This memo describes a search for the thickness of a film with (110) faces at which HfSiO4 (I4_1/amd) has an electron affinity of 3.49 eV, with a tolerance of 0.03 eV. The calculations use PBE in CP2K 2026.2. Calculations are available only at the following settings: 4.7, 7, 9.4 and 11.7 Å.

An initial run is made at 4.7 Å and gives 3.99 eV.
The opening run was placed at the end of the range and returned a value above the target. This leaves candidate settings on one side only. The run at 7 Å follows and yields 3.72 eV.
The previous step moved toward the target without reaching it. A run further on, at 9.4 Å, yields 3.57 eV.
Moving in the same direction, a run is made at 11.7 Å, since the previous step fell short. It gives 3.49 eV.
The result is close enough to the target, and the search stops after four runs.

The table below lists each run described above, in the order performed.

| thickness (Å) | electron affinity (eV) |
|---|---|
| 4.7 | 3.99 |
| 7 | 3.72 |
| 9.4 | 3.57 |
| 11.7 | 3.49 |